### Searching crystals of space group F-43m that contain oxygen for a wanted band gap

This entry follows a search among 9 crystals of space group F-43m that contain oxygen for a band gap of 5.06 eV, to within 0.10 eV. Each candidate was calculated in turn with r2SCAN in GPAW. Previous calculations already provide the volume per atom for all candidates. They are collected in the table.

| candidate | volume per atom (Å³) |
|---|---|
| SrCaZrHfO6 | 13.92 |
| NaLaCo4O8 | 10.91 |
| TiSiO4 | 20.65 |
| ZrSiO4 | 23.31 |
| Cd4SiSnO8 | 12.81 |
| HfSiO4 | 23.19 |
| NaClO4 | 16.16 |
| TlClO4 | 18.14 |
| BaSrZrSnO6 | 14.10 |

For crystals of space group F-43m that contain oxygen, previous calculations suggest a simple rule: where the volume per atom is larger, the band gap is mostly larger. The next candidate is picked accordingly. Starting with SrCaZrHfO6, the calculated band gap is 4.08 eV. Too low, so we looked for a larger volume per atom. The choice is NaClO4, whose volume per atom is 16.16 Å³, and the result is 5.28 eV. Since the value is too high, the next candidate should have a smaller volume per atom. That is BaSrZrSnO6, at 14.10 Å³, and it yields 5.05 eV. That settles it. This crystal is the one looked for, after three runs in total.